### Screening crystals of two elements for a chosen effective hole mass

The question is which of 11 crystals of two elements has an effective hole mass of 0.294 mₑ, within 0.060 mₑ. The effective hole mass is calculated with PBE+D3(BJ) in the unnamed code, one candidate at a time.

Earlier calculations supply the band gap of the candidates, which the table below collects.

| candidate | band gap (eV) |
|---|---|
| GeS2 (Ibam) | 1.690 |
| WS2 (P6_3/mmc) | 0.883 |
| As2Se3 (C2/m) | 0.521 |
| MoSe2 (P6_3/mmc) | 0.737 |
| PbI2 (R-3m) | 2.213 |
| SnO (Pmn2_1) | 1.296 |
| CdCl2 (P-4m2) | 2.982 |
| In2Se3 (Pnma) | 0.814 |
| HfS2 (CdI2 type) | 0.850 |
| PbO (P4/nmm) | 1.266 |
| InS (P6_3mc) | 0.751 |

For crystals of two elements, earlier results show that a larger band gap mostly goes with a larger effective hole mass, and this guides the choice.

The calculation for CdCl2, taken first, yields 1.099 mₑ.

Since the result is too high, GeS2 is taken next, with its smaller band gap of 1.690 eV. It gives 1.722 mₑ.

Contrary to the rule of thumb, GeS2 lies further from the target, which shows that the band gap does not decide alone. The search continues. Since the result is too high, As2Se3 is taken next, with its smaller band gap of 0.521 eV. It gives 0.265 mₑ.

The crystal sought is thus found, its value meeting the target of 0.294 mₑ within the tolerance.